# Going through crystals of space group P4/mbm to match a mean nearest-neighbour distance

Here we have 10 crystals of space group P4/mbm, and we want the one whose mean nearest-neighbour distance is 2.479 Å, give or take 0.030 Å. The mean nearest-neighbour distance of each candidate gets calculated with PET-MAD-S 1.6 in UPET, one after the other. Here is the mean atomic mass of each candidate, which is already known:

```
candidate,mean atomic mass (u)
Tl3SiF7,70
Pb2CBr2O3,79
Mo3C2,62
Sr2HfRuO6,55
CsSnI3,126
Hf2Ni2Sn,119
RbAlF4,31
PbSeS,106
LaB4,36
TiTa2Si2,93
```

So for crystals of space group P4/mbm, earlier results say the mean atomic mass and the mean nearest-neighbour distance mostly rise together. A higher mean atomic mass tends to mean a larger mean nearest-neighbour distance, and we pick on that basis.

Our first calculation is for LaB4, which comes to 1.978 Å. This undershoots. The search turns to Pb2CBr2O3, whose mean atomic mass is higher at 79 u. The result is 2.025 Å. The result lies below the target. The next candidate therefore has a higher mean atomic mass, namely Hf2Ni2Sn at 119 u, and gives 2.627 Å. Drawing a straight line through these two points, the target falls near a mean atomic mass of 109 u. Closest among the remaining crystals is PbSeS (106 u), which gives 2.534 Å. A linear estimate from the last two results suggests a mean atomic mass of roughly 98 u. The nearest remaining candidate is TiTa2Si2, with 93 u, and it gives 2.498 Å. This is the crystal that meets 2.479 Å, and we stop.